We want the share of In replaced by Cd at which AlIn5Sb6 (Cm) has a lattice parameter b of 4.566 Å, give or take 0.001 Å. I used SevenNet-0+D3(BJ) in SevenNet to find it. The settings available to me are 0, 6.67, 10 and 20 %, and nothing in between.

Starting at 10 %, I got 4.572 Å. That is too high. One run doesn't show which way to go, so I made a second one at 0 %. It gives 4.581 Å.

A straight line through the last two runs reaches the target at about 16.7 %. The nearest available setting is 20 %, which gives 4.566 Å. That result meets the target within the tolerance. No further runs are needed.